### Which of the crystals that contain silicon reaches the wanted effective hole mass

Among 16 crystals that contain silicon, which has an effective hole mass of 1.32 mₑ, within 0.08 mₑ? To find out, we calculated the effective hole mass of one candidate at a time with AM05 in SIESTA 5.4.2.

From earlier calculations, the band gap of each candidate is known. We list these values here.

```
candidate   structure  band gap (eV)
ZrSiO4           Cmmm            1.3
ZrHfSiGeO8       Pmmm            1.3
SnSiO4           Pnc2            2.1
Si3SnO8          P3m1            2.9
Si10Ge5Sn          P1            0.5
HfSiGe2O8        P3m1            2.9
SiC          wurtzite            2.1
Zn4SiGeO8        P3m1            2.0
Cd4SiGeO8        P3m1            1.0
ZrSi2GeO8        Cmm2            2.1
Zn4SiS6            Cc            1.7
Li2SiN2        I4/mmm            0.9
Si5Ge3             Cm            0.6
CdSiAs2         I-42d            0.6
Lu2CdSiO6         R-3            3.1
Na4SiGeO6          Cm            3.3
```

Among crystals that contain silicon, a larger band gap mostly goes with a larger effective hole mass, according to earlier results. This guides which candidate to try next. A first calculation for Na4SiGeO6 gives 3.81 mₑ. This is too high, so the next candidate should have a smaller band gap. We chose Li2SiN2, with a band gap of 0.9 eV, which gives 1.35 mₑ. This crystal satisfies the target of 1.32 mₑ, which ends the search.